This search aimed to find the biaxial strain in the (100) plane that brings the mean nearest-neighbour distance of FeB4 (Pnnm) to 1.7352 Å, within 0.0010 Å. All runs used PET-MAD-S 1.6 in UPET. The possible settings were -2.4, -1.6, -0.8 and 0 %, and runs were restricted to these.

A first run was made at 0 % and gave 1.7518 Å. Because stretching a crystal usually moves its atoms apart and the last result was too high, the next setting followed directly: -0.8 %. Its run gave 1.7435 Å. A straight line through the last two runs reached the target at about -1.60 %. The nearest available setting was -1.6 %, which gave 1.7352 Å. This was within the tolerance, so the search ended after three runs.